Tuning the volume per atom of V (bcc) by share of V replaced by Nb

Target: a volume per atom of 17.667 Å³ for V (bcc), within 0.200 Å³. I vary the share of V replaced by Nb and calculate with PET-OMAD-S, using UPET. I can only run the calculation at 0, 25, 50, 75 and 100 %.

I start at 75 %. It gives 16.448 Å³. The result is too low. With only one point I do not know which way to move, so I run 25 %: 14.091 Å³. The step went the wrong way. At 100 %, on the other side, I get 17.541 Å³. This result is within the tolerance, so no further runs are needed.